# Finding the share of Zn replaced by Cd at which MgZnSeS (P3m1) reaches a target transverse speed of sound

For MgZnSeS (P3m1), which share of Zn replaced by Cd brings the transverse speed of sound to 2.512 km/s? We accept a result within 0.020 km/s. Calculations are done with r2SCAN+D3(BJ)-ATM, using the unnamed plane-wave code. The setting is limited to a fixed set. It can take 0, 33.3, 66.7 and 100 %, and nothing in between.

At 33.3 %, the first run gives 2.353 km/s. The result lies below the target. To see which way to move, we run at 66.7 %. The value there is 2.200 km/s. The change was in the wrong direction. We switch sides and run at 0 %. It gives 2.505 km/s. This is within the tolerance. The search ends after three runs.